### Selecting a crystal from the crystals that contain aluminium by its formation energy

The aim was to identify, among 11 crystals that contain aluminium, a crystal whose formation energy is -2.395 eV/atom to within 0.030 eV/atom, with each candidate calculated in turn by PBE in SIESTA 5.4.2. The following table collects the volumes per atom of the candidates, which are known from earlier calculations.

```
candidate,volume per atom (Å³)
Al3As2P (I-4m2),22.940
Al3Ga2In2Sb7 (I-4m2),32.230
Al2GaIn2Sb5 (C2),32.840
Al2Ga2SiO8 (Cm),10.402
Al3GaAs3P (Pm),23.248
Mg3Al (P6_3/mmc),21.115
Al2CuAg (Heusler),15.260
NbAl2Ni (I-4m2),14.854
Al2GaInN4 (P-42m),12.264
Al3P3N8 (P-6),11.113
AlGaIn2Se6 (P-6m2),25.924
```

Since earlier results for crystals that contain aluminium show that a larger volume per atom mostly goes with a higher formation energy, the candidates are chosen with this in mind.

The search starts with Al2GaInN4, which yields a formation energy of -0.876 eV/atom. Being too high, this led us to a candidate with a smaller volume per atom, namely Al2Ga2SiO8 (10.402 Å³), for which the calculation gives -2.412 eV/atom. The search therefore ends with this crystal, which is the one that was sought.